Which of these 11 crystals of three elements has a bulk modulus of 93.99 GPa, within 4.00 GPa? I calculated the bulk modulus with MACE-MPA-0+D3(BJ) in MACE 0.3.16, one candidate at a time.

The table below gives the formation energy of each candidate, taken from earlier calculations.

```
candidate,formation energy (eV/atom)
MgZn6O7 (C2/m),-1.696
LaYS3 (P3m1),-2.195
Al2InAs3 (C222),-0.330
YNbO4 (P2/c),-3.312
NbAu3Se4 (P-43m),-0.243
SrCd2O3 (Immm),-1.742
Bi4Sb2Te9 (C2/m),-0.216
Al2AsP (R3m),-0.497
In2CdO4 (spinel),-1.666
LuYO3 (R3c),-3.836
Li7Ag2N3 (R-3m),-0.337
```

The choice follows a trend seen earlier among crystals of three elements, where a higher formation energy mostly goes with a lower bulk modulus.

First candidate: MgZn6O7, with 188.06 GPa.

Too high. I moved to Bi4Sb2Te9, whose formation energy is higher at -0.216 eV/atom, and got 39.00 GPa.

Linear estimate: formation energy of about -0.762 eV/atom. Nearest candidate left: Al2AsP (-0.497 eV/atom), result 96.14 GPa.

This is the crystal I was looking for, so the search ends here.